### Screening films with (001) faces for a chosen ionisation energy

This section searches 11 films with (001) faces for an ionisation energy of 5.630 eV, within 0.200 eV. Each candidate is calculated in turn with HSE06 in the unnamed code.

The following table gives the band gap of each candidate. The values come from earlier calculations.

| candidate | crystal structure | film | band gap (eV) |
|---|---|---|---|
| NbGaO4(001) | P2/c | 12.4 Å | 4.291 |
| LaBiO4(001) | C2/c | 10.3 Å | 2.279 |
| GeN2(001) | Pa-3 | 9.4 Å | 2.372 |
| CuWO4(001) | P2/c | 7.5 Å | 2.962 |
| Mg4VO5(001) | I4/m | 6.4 Å | 1.540 |
| Sr3SiO(001) | Pnma | 14.1 Å | 0.415 |
| ZnGeO3(001) | Pnma | 5.0 Å | 3.256 |
| ZnMoO4(001) | P2/c | 9.7 Å | 4.685 |
| SrCoGe2O6(001) | C2/c | 5.3 Å | 3.848 |
| BaTiS4(001) | C2/c | 5.6 Å | 2.605 |
| Ca2PN3(001) | Cmce | 16.8 Å | 3.488 |

The choice of candidates is guided by earlier results. For films with (001) faces, those with a larger band gap mostly have a higher ionisation energy.

NbGaO4(001) is calculated first. It gives 7.904 eV. Too high a value calls for a smaller band gap. The next candidate is CuWO4(001), at 2.962 eV. The result is 9.073 eV. Contrary to the rule of thumb, CuWO4(001) moved the result away from the target. Other factors besides the band gap play a part. The search goes on from here. Since the value was too high, the next candidate had a smaller band gap. This was Sr3SiO(001), with a band gap of 0.415 eV, and it gave 1.877 eV. The straight line through the last two results points to a band gap of about 1.743 eV. The next candidate is Mg4VO5(001), at 1.540 eV. Its value is 2.897 eV. The result is too low. So the search turns to a larger band gap. The choice is BaTiS4(001), at 2.605 eV. Its result is 5.722 eV. The result matches the target of 5.630 eV within the tolerance. The search ends with this crystal.